It was to be determined at which thickness of a film with (101) faces the density of states near the Fermi level of Hf2Ge (I4/mcm) comes to 0.953 states/eV per atom within 0.020 states/eV per atom. Calculations were performed with VASP 6.6.1 at the r2SCAN level. Only the settings 4.1, 6.1, 8.2 and 10.2 Å can be used for the runs.

Initially, 10.2 Å was used, and 0.560 states/eV per atom was obtained. A value below the target was obtained in the first run, which used a setting at one end of the range. The search is therefore continued on the one remaining side, with 6.1 Å. The result is 0.831 states/eV per atom. The target was approached but not reached. The setting was therefore advanced to 4.1 Å, which gave 0.946 states/eV per atom. This lies within the tolerance, and the search is ended.